## Matching a wanted electron affinity within a set of films that contain phosphorus

Using CP2K 2026.2 with LDA, we calculate the electron affinity of 16 films that contain phosphorus one at a time, until one reaches 3.96 eV within 0.05 eV. The crystal structures used here had been relaxed beforehand with PBEsol.

Before starting, it helps to recall the band gap of the candidates, known from earlier calculations:

```
candidate	crystal structure	film	band gap (eV)
InBP2(11-20)	R3m	3.6 Å	1.144
Al4AsP3(11-20)	R3m	5.9 Å	0.261
Al2PN(11-20)	P3m1	6.9 Å	1.479
B4PN3(010)	Cm	6.8 Å	2.058
Al2InAsP2(11-20)	P3m1	8.0 Å	1.258
GaP(110)	zinc blende	21.1 Å	0.936
Al5InAs3P3(010)	Cm	6.0 Å	0.360
B2PN(11-20)	P3m1	8.6 Å	0.772
Al2GaIn3As3P3(010)	Cm	6.1 Å	0.443
GaIn2As2P(11-20)	P3m1	8.3 Å	1.027
Ga2In3As2P3(11-20)	R3m	6.1 Å	0.387
Ga4SbAsP2(010)	Cm	10.0 Å	0.664
NaLaCd4P4(100)	P2/m	21.0 Å	0.726
AlGaInSb2P(110)	C222_1	17.2 Å	0.745
Ga3Bi2P(100)	Imm2	8.5 Å	0.579
Ga3In2As3P2(010)	Imm2	8.1 Å	0.783
```

For films that contain phosphorus, earlier results suggest a simple trend: the band gap and the electron affinity tend to move in opposite directions, so a larger band gap mostly means a smaller electron affinity. We let this trend guide the search.

1. For Al4AsP3(11-20), the first crystal we calculate, the electron affinity is 5.32 eV.
2. That lies above the target, so we look for a larger band gap. The choice is Al2PN(11-20), whose band gap is 1.479 eV, and the result is 3.94 eV.

The result lies within the tolerance, which makes this the crystal sought. No further candidates need to be checked.